**A search of crystals that contain cadmium for a specified band gap**

Using GLLB-SC in GPAW 26.7.0, the band gap is calculated for one candidate after another, in order to find which of 9 crystals that contain cadmium reaches 3.2 eV within 0.2 eV. Prior to the calculations, each crystal structure had been relaxed with PBE. The following table gives the mean atomic mass of all candidates, as known beforehand.

```
candidate,mean atomic mass (u)
CaCdF4 (R-3m),38.1
ZnCd2TeSeS (Pmn2_1),88.1
Mg3Zn2CdHg2Te8 (C2),108.6
CdPbF4 (P4/mmm),65.9
Cd3Br4F2 (I4/mmm),77.2
CaZnCdTe3 (P3m1),100.1
Cd3HgS4 (P3m1),83.3
Cd3TeSeS (Imm2),96.0
Cd2HgS3 (P6_3mc),86.9
```

The choice is guided by earlier results for crystals that contain cadmium: where the mean atomic mass is higher, the band gap mostly takes a smaller value.

The search begins with CdPbF4. Its band gap is calculated to be 5.2 eV.

To lower the result, the search moves to a higher mean atomic mass: Cd3HgS4, with 83.3 u, gives 1.4 eV.

The last two results suggest, by a linear estimate, a mean atomic mass of about 75.1 u. Cd3Br4F2 is closest among those left, at 77.2 u. It yields 3.3 eV.

The result matches the target of 3.2 eV within the tolerance, so this crystal is the one looked for, found after three runs.